For B3AsPN (Cm), the task is to tune the pressure until the volume per atom is 10.292 Å³, within 0.030 Å³. Each setting is calculated with PBEsol in VASP 6.6.1. The calculations can be done at 0, 2.5, 5 and 10 GPa and at no other settings.

A first run at 10 GPa yields 9.803 Å³.

Our current value was too low. Physics helps here: pressure lowers the volume per atom. That fixes the side of the next setting, 2.5 GPa, and the run there gave 10.171 Å³.

The last two runs define a straight line that crosses the target at about 0.0 GPa. At 0 GPa, the closest setting we can use, the result is 10.309 Å³.

The value is within the tolerance, and we stopped the search at this point, after three runs in total.